At which share of Co replaced by Ni does the lattice parameter c of Co4Si3Ge (R3) reach 7.7191 Å, within 0.0020 Å? This is determined by calculations with PBEsol in Quantum ESPRESSO. No settings other than 0, 6.25, 12.5 and 25 % were considered in the calculations.

A first run is made at 25 %. It gives 7.7503 Å. The extreme setting used first gave too high a value. Consequently, only the settings on one side were left to be tried, and the run with 6.25 % followed, yielding 7.7183 Å. The deviation from the target is within the tolerance. The search was therefore closed.